We want to find the pressure at which SiGe (zinc blende) has a longitudinal speed of sound of 6.422 km/s, allowing 0.020 km/s either way. Each run is a calculation with PBEsol in Quantum ESPRESSO. Runs are available at 0, 1.5, 3, 4.5 and 6 GPa and at no other settings.

Starting at 3 GPa, the calculation returns 6.511 km/s. We are above the target, so we need a second point to see the trend. At 6 GPa we get 6.670 km/s.

From a linear estimate through the last two runs we get about 1.3 GPa, so we run at the nearest available setting, 1.5 GPa. It gives 6.422 km/s. We are now close enough to the target of 6.422 km/s, and the search is complete after three runs.